Finding the strain along a shortest lattice vector under uniaxial stress at which BiSbTe2Se (single layer) reaches a target ionisation energy

Here is how I found the strain along a shortest lattice vector under uniaxial stress at which BiSbTe2Se (single layer) has an ionisation energy of 5.319 eV, to within 0.010 eV. All runs were done with r2SCAN in VASP. The crystal structures themselves had been relaxed beforehand with PBEsol. Runs are possible only at -3, -1.5, 0, +1.5 and +3 %, so that is the set of settings to choose from.

The first setting was 0 %, with a result of 5.245 eV. It was too low, and without a second point I had no idea which way to go, so I ran +3 % as well, giving 5.365 eV.

A linear estimate from the last two runs gives roughly +1.8 %, and since +1.5 % is the nearest available setting, I ran that and obtained 5.319 eV. Since this lies within the tolerance, the search was complete after three runs.